The aim is to find the biaxial strain in the (001) plane at which the mean nearest-neighbour distance of BaSrTiPbO6 (Pmm2) reaches 2.1335 Å, within 0.0007 Å. Calculations with PET-OMat-S in UPET answer this. The search is restricted to 0, +0.8, +1.6 and +2.4 %, since runs are possible at these settings alone.

The initial setting is 0 %. It gives 2.1236 Å. The value obtained so far was too low. It is known that stretching a crystal usually moves its atoms apart. The next run therefore used +0.8 %, on the side this points to. It gave 2.1287 Å. A linear estimate from the last two results points to about +1.55 %. The run at +1.6 %, the closest available setting, gives 2.1332 Å. This result lies within the tolerance, so the search ends here.